Finding the share of Se replaced by S that gives ZnCd2TeSe2 (Cm) a target lattice parameter b

Goal: a lattice parameter b of 8.04 Å (tolerance 0.01 Å) for ZnCd2TeSe2 (Cm), by adjusting the share of Se replaced by S. Method: r2SCAN in the unnamed code. In this setup, runs are possible only at 0, 37.5, 62.5, 87.5 and 100 %.

Starting point: 62.5 %, result 8.11 Å. With the value too high and only one run done, I chose 37.5 % as a probe. It gave 8.17 Å. From a straight line through the last two runs I expected the target near 92 %. The run at 87.5 %, the nearest setting, gave 8.04 Å. The result lies within the tolerance of the target, so no further runs are needed.